**Candidates for a given Young's modulus among crystals of space group Imm2 that contain copper**

The question addressed is which of 8 crystals of space group Imm2 that contain copper has a Young's modulus of 163.3 GPa, within 2.0 GPa. The Young's modulus is calculated one candidate at a time with EAM in LAMMPS. The following table lists the volume per atom of the candidates, taken from earlier calculations.

| candidate | volume per atom (Å³) |
|---|---|
| CoNi2Cu4 | 11.45 |
| CoCu3Pt3 | 12.94 |
| Co3NiCu | 11.23 |
| CoNiCu2 | 11.50 |
| Co2NiCu2 | 11.32 |
| Co2NiCu | 11.27 |
| CoCuAg | 13.68 |
| CoNiCu | 11.26 |

For crystals of space group Imm2 that contain copper, it is known from earlier results that a larger volume per atom mostly goes with a lower Young's modulus. Candidates are chosen with this in mind.

A first calculation was made for Co2NiCu2, giving 177.6 GPa. That is too high, so the next candidate should have a larger volume per atom: CoNiCu2, with a volume per atom of 11.50 Å³. It gives 163.7 GPa. This crystal is therefore taken to be the one sought, and the search is concluded after two runs.